Target formation energy across crystals of space group I-42d that contain lead

Target: a formation energy of 0.110 eV/atom, within 0.020 eV/atom. Candidates: 11 crystals of space group I-42d that contain lead. Method: r2SCAN in VASP 6.6.1, one candidate per run. For guidance, the mean atomic mass of each candidate is given here.

| candidate | mean atomic mass (u) |
|---|---|
| CaPbP2 | 77.31 |
| SiPbAs2 | 96.28 |
| CdPbP2 | 95.39 |
| Sn3Pb | 140.83 |
| SnPb3 | 185.08 |
| MgPbP2 | 73.36 |
| GePbP2 | 85.44 |
| CdPbAs2 | 117.36 |
| SiPbP2 | 74.31 |
| GePbH2O4 | 43.23 |
| SiGe2Pb | 95.14 |

Earlier results for crystals of space group I-42d that contain lead show that a higher mean atomic mass mostly goes with a higher formation energy. This guides the choice. For CdPbP2, the first candidate, the formation energy comes out as 0.017 eV/atom. This is too low, so the next candidate has a higher mean atomic mass: SiPbAs2, at 96.28 u. It gives -0.022 eV/atom. Against the rule of thumb, SiPbAs2 lands further from the target. The mean atomic mass alone does not decide the outcome, and the search continues. A higher mean atomic mass should raise the result, so CdPbAs2 (117.36 u) follows and gives -0.070 eV/atom. For CdPbAs2, the result moved away from the target. The mean atomic mass is only a rough guide, and another candidate comes next. Since the result lies below the target, Sn3Pb comes next, with a higher mean atomic mass of 140.83 u. Its value is 0.118 eV/atom. This crystal fits the target, and no further candidates are needed.